Target: a volume per atom of 13.37 Å³ ± 0.05 Å³ for HfWO5 (Pm). Setting varied: biaxial strain in the (001) plane. Method: PET-OMAD-S in UPET. Runs are available only at -2, -1, 0, +1 and +2 %.

A first calculation at 0 % yields 13.62 Å³.

The last result is too high. Given that stretching a crystal usually gives it more volume, the search continues with −1 %. The result there is 13.39 Å³. The value falls inside the tolerance, and the search ends here.